A target lattice parameter a of 4.041 Å, with a tolerance of 0.002 Å, is set for MgZnSe2 (P3m1). The required share of Mg replaced by Cd is located by calculations with LDA in the unnamed plane-wave code. Only the settings 0, 33.3, 66.7 and 100 % are available for runs.

The first run, at 66.7 %, gives 4.054 Å.

The value exceeds the target. Since the direction is not known from a single run, a second run is made at 33.3 %, giving 4.041 Å. The tolerance is met, and the search is concluded after two runs.